Matching a target Young's modulus within a set of crystals of three elements

To find a crystal with a Young's modulus of 94 GPa (tolerance 9 GPa) among 16 crystals of three elements, we calculated candidates individually with SevenNet-0 in SevenNet.

The mean nearest-neighbour distance of each candidate, known from earlier calculations, is listed in the following table.

```
candidate  structure  mean nearest-neighbour distance (Å)
GaIn6N7          R3m                                2.138
NiPt3S4         Pmmm                                2.284
MnFe2Ni5        Pmmm                                2.454
Zr3HfN4       P4/mmm                                2.274
Al2CuIr       P4/mmm                                2.615
NaSbSe2         R-3m                                2.949
Mn2FeIr      Heusler                                2.563
Na2PtC2        P-3m1                                1.982
Mn2SiGe         P2_1                                2.338
Al3InO6           Pc                                1.914
Li2InCd      Heusler                                2.896
Mg5SeS4       I4/mmm                                2.591
Sc3AlN4        Pm-3m                                2.211
Mn2TeS          C2/m                                2.680
In3TlSb4        P3m1                                2.870
YAgF4           R-3m                                2.307
```

The choice of the next candidate was based on earlier results for crystals of three elements, in which a larger mean nearest-neighbour distance mostly accompanies a lower Young's modulus.

For In3TlSb4, the first candidate, the calculated Young's modulus is 30 GPa. Being too low, the value calls for a smaller mean nearest-neighbour distance. For Al2CuIr, with 2.615 Å, the result is 60 GPa. Following the linear estimate of about 2.326 Å for the mean nearest-neighbour distance, the next candidate was Mn2SiGe (2.338 Å), which yields 138 GPa. From the last two results, a straight line meets the target at a mean nearest-neighbour distance of roughly 2.494 Å. Among those left, MnFe2Ni5 is nearest with 2.454 Å, and its result is 136 GPa. Next, Mg5SeS4 was chosen for its larger mean nearest-neighbour distance of 2.591 Å, since the previous value was too high. It yields 89 GPa. This crystal is therefore the one sought, and the search ended after five runs.